We seek, among 15 crystals that contain platinum, one whose quasiparticle mass enhancement is 1.0 within 0.1, calculating the quasiparticle mass enhancement of one candidate at a time with PBEsol+DMFT in w2dynamics 1.1.5 on the bands of Quantum ESPRESSO 7.5. The crystal structures were relaxed beforehand with PBEsol. The DMFT results are for the paramagnetic state at 600 K. The table lists the maximum lasting d-shell moment of each candidate as obtained in earlier calculations.

\begin{tabular}{lrr}
\hline
candidate & structure & max. lasting moment of a d shell (μB) \\
\hline
CrPt2W5 & P-4m2 & 0.889 \\
NiPt2 & I4/mmm & 0.352 \\
Ba2NiPtSe6 & P-3m1 & 0.119 \\
Cr3Pt2W3 & R32 & 0.739 \\
Mn3Pt & Cu3Au type & 1.418 \\
Co4Pt5 & I4/mmm & 1.221 \\
PtRu & P4/mmm & 0.231 \\
PdPtSe4 & P2\_1/c & 0.062 \\
Ni2PtRu3 & Pmma & 0.260 \\
NiPt & P4/mmm & 0.313 \\
Mn3Pt & P6\_3/mmc & 0.254 \\
TaAlCoPt & P4mm & 0.246 \\
CoNiPt4 & P4/mmm & 1.305 \\
TiPt & P2\_1/m & 0.181 \\
Ni2CuPt12 & I4/m & 0.387 \\
\hline
\end{tabular}

The choice is guided by earlier results for crystals that contain platinum, in which those with a larger maximum lasting d-shell moment mostly also have a larger quasiparticle mass enhancement.

For Ni2CuPt12, the first candidate, the quasiparticle mass enhancement is 1.2. The result exceeds the target. Next: PtRu, whose maximum lasting d-shell moment is smaller (0.231 μB). Result: 1.2. Too high, so a crystal with a smaller maximum lasting d-shell moment is next: Ba2NiPtSe6, with maximum lasting d-shell moment 0.119 μB. It gives 1.1. The target is 1.0, and this crystal meets it. Total: three runs.